At which share of Te replaced by S does the density of BiSb3Te4Se2 (Cm) reach 5.75 g/cm³, to within 0.05 g/cm³? Calculations with PBE+D3(BJ) in VASP 6.6.1 can answer that. Runs are possible at 0, 25, 50, 75 and 100 %, and at no other settings.

At 50 %, the starting point, the result is 6.22 g/cm³. With the value too high and no direction yet known, the next calculation goes to 0 %. It returns 6.80 g/cm³. By a linear estimate from the last two runs, the target lies near 91 %. The run at 100 %, the nearest setting available, gives 5.73 g/cm³. This lands close enough to the target of 5.75 g/cm³, and the search stops there.